### Finding the biaxial strain in the (001) plane that sets the volume per atom of HfGeO4 (P-42_1m)

Here the biaxial strain in the (001) plane is varied until the volume per atom of HfGeO4 (P-42_1m) lies within 0.03 Å³ of 11.32 Å³. Every run uses MACE-MPA-0 and the program MACE. Runs are available at -1.2, 0, +1.2 and +2.4 % only, so the answer must be sought among these settings.

The opening run is made at 0 %, and it returns 11.12 Å³. As the current value is too low and stretching a crystal usually gives it more volume, the search moves to +1.2 %. This gives 11.31 Å³. We are within the tolerance, so the search is complete.